The task here is to find the strain along [010] under uniaxial stress that brings the band gap of BeSiN2 (Pna2_1) to 4.886 eV, with a tolerance of 0.010 eV. The answer comes from calculations with PBEsol using VASP 6.6.1. Calculations are available only at the following settings: -2.4, -1.6, -0.8 and 0 %.

We start at -1.6 % and obtain 4.812 eV. Too low, then. One result alone does not show the direction, so the next run is at -0.8 %. The result is 4.890 eV. This lies close enough to the target, and we stop here.